Which of 9 arsenic-doped crystals has a maximum gap near the Fermi level of 1.392 eV, to within 0.020 eV? To answer this, the maximum gap near the Fermi level is calculated with PBE+D3(BJ) in VASP for one candidate at a time.

The table below lists the change in volume per atom of each candidate, taken from earlier calculations.

\begin{tabular}{lrrr}
\hline
candidate & crystal structure & defect & change in volume (\%) \\
\hline
Sb4S4I3Br & Pm & As-doped, cell of 24 atoms & 0.73 \\
W3MoSe4S4 & P-6m2 & As-doped, cell of 36 atoms & -0.52 \\
Li3LaSeC & P3m1 & As-doped, cell of 24 atoms & 0.26 \\
Sb2Te2S & R3m & As-doped, cell of 35 atoms & -1.50 \\
Al2SeS & P-6m2 & As-doped, cell of 32 atoms & -0.69 \\
WS2 & P6\_3/mmc & As-doped, cell of 24 atoms & -0.07 \\
HfSn2S6 & C2/m & As-doped, cell of 27 atoms & -1.61 \\
Bi2TeSe2 & R-3m & As-doped, cell of 35 atoms & -1.77 \\
W2Se3S & P3m1 & As-doped, cell of 24 atoms & 0.06 \\
\hline
\end{tabular}

Earlier results for arsenic-doped crystals show that those with a larger change in volume per atom mostly have a larger maximum gap near the Fermi level, and this guides the choice of candidates.

The first calculation, for As-doped Al2SeS, gives a maximum gap near the Fermi level of 0.833 eV.

To raise the result, the search moves to a larger change in volume per atom, selecting As-doped Li3LaSeC (0.26 %). The value obtained is 1.383 eV.

This crystal thus satisfies the criterion, and the search ends here.